For InAu2 (Amm2), we look for the biaxial strain in the (001) plane that brings the in-plane stress to 1.08 GPa, allowing a tolerance of 0.09 GPa. Each run is a PBE calculation in VASP. We are restricted here to a fixed set of settings, namely -3, -1.5, +1.5 and +3 %.

A first run at +1.5 % gives a value of 0.81 GPa. The result is too low. Physics helps with the next choice here: more stretching needs more tensile stress. Following this, we move to +3 %, which gives 1.03 GPa. This value is close enough to the target, so the search is finished.